### Pressure required for a given elastic constant C12 of HfAlPd2 (Heusler)

For HfAlPd2 (Heusler), the pressure is varied until the elastic constant C12 equals 213 GPa within 4 GPa. Each run uses PET-OMAD-S in UPET 0.3.1. The available settings are restricted to 0, 4, 8 and 16 GPa.

The search starts at 0 GPa, which gives 144 GPa. Because the starting setting lies at the edge of the range and its result is too low, the remaining settings all lie on one side. Of these, 4 GPa is run next and yields 162 GPa.

A straight line through the last two runs reaches the target at about 15.3 GPa. The nearest available setting is 16 GPa, which gives 215 GPa. The result matches 213 GPa within the tolerance. The search ends here.